Target: a band gap of 3.6 eV, within 0.2 eV. The candidates are 13 crystals that contain caesium. We run HSE06@PBE calculations in GPAW, one crystal after another. All calculations start from structures relaxed with LDA.

Known values of mean atomic mass for the candidates:

| candidate | mean atomic mass (u) |
|---|---|
| CsHgSbSe3 (Cmc2_1) | 115.4 |
| Cs2ZnPbBr6 (Pmm2) | 101.8 |
| Cs2LiLuCl6 (R-3m) | 66.0 |
| CsICl2 (R-3m) | 82.7 |
| Cs2InTlF6 (Fm-3m) | 69.9 |
| Cs2CdPbBr6 (Pmm2) | 106.5 |
| CsLiPb2Cl6 (P4/mmm) | 76.7 |
| Cs2TeCl6 (Fm-3m) | 67.3 |
| Cs4WSO6 (P3) | 70.3 |
| CsPbBr3 (Pnma) | 116.0 |
| Cs2Te (P6_3/mmc) | 131.1 |
| CsK2Cl3 (C2/m) | 52.9 |
| Cs2Hg2Sb2Se3S3 (Cm) | 103.6 |

Earlier results for crystals that contain caesium show a trend. Those with a higher mean atomic mass mostly have a smaller band gap. We use this to guide the choice. First up is Cs2InTlF6, with a band gap of 4.9 eV. Above target. The next choice is CsLiPb2Cl6, with a higher mean atomic mass of 76.7 u. Its result is 2.2 eV. From a linear estimate, the target sits at a mean atomic mass of about 73.2 u. Cs4WSO6 (70.3 u) is the closest candidate left. We get 3.5 eV. This is the crystal the search was after. It took three runs to find it.